### MgH2 (rutile): determination of the pressure required for a specified lattice parameter c

The task is to find the pressure at which the lattice parameter c of MgH2 (rutile) reaches 2.96 Å, to within 0.01 Å. Calculations with LAK in VASP are used to answer it. The settings that can be calculated are 0, 2.5, 5 and 7.5 GPa. Values in between cannot be run.

We began at 0 GPa, which gives 2.98 Å. It is known that pressure usually shortens the lattice parameters. As the present value is too high, the next run uses 5 GPa, which returns 2.93 Å. On a linear estimate the target lies at roughly 2.0 GPa, so the next run was at 2.5 GPa. It gives 2.96 Å. This meets the target of 2.96 Å within tolerance. The search is complete after three runs.